Locating a chosen shear modulus within crystals that contain antimony

The aim of this search is a shear modulus of 29 GPa within 1 GPa among 13 crystals that contain antimony. The shear modulus of each candidate was calculated individually with PBE+D3(BJ) in VASP 6.6.1.

For reference, the candidates and their formation energy, known from earlier calculations, are:

| candidate | formation energy (eV/atom) |
|---|---|
| Al2SbAs (P3m1) | -0.200 |
| Sb2Te3 (Pnma) | -0.079 |
| BiSbBr6 (R3) | -0.905 |
| BiSbSe3 (R3m) | -0.334 |
| Sb4Te3Se3 (P2/m) | -0.193 |
| BiSbS2I2 (Pmn2_1) | -0.591 |
| Sb4Te5Se (C2/m) | -0.154 |
| Tl2BiSb (P4/mmm) | 0.013 |
| InBSbN (P-6m2) | 0.678 |
| Sb2I3Cl3 (P31m) | -0.791 |
| Al3SbAs2 (I-4m2) | -0.275 |
| Mg2SbI (R3m) | -0.487 |
| Sb2S2IBr (Pmn2_1) | -0.580 |

Among crystals that contain antimony, a higher formation energy has mostly gone with a higher shear modulus in earlier results, and I chose candidates accordingly. Starting with Sb2S2IBr, I obtain 13 GPa. Because this is too low, I picked Tl2BiSb next, with a higher formation energy (0.013 eV/atom). The calculation yields 18 GPa. The value is below the target. Moving to a higher formation energy, I calculated InBSbN, whose formation energy is 0.678 eV/atom, and found 29 GPa. That is within the tolerance of the target, and I stopped the search at this crystal.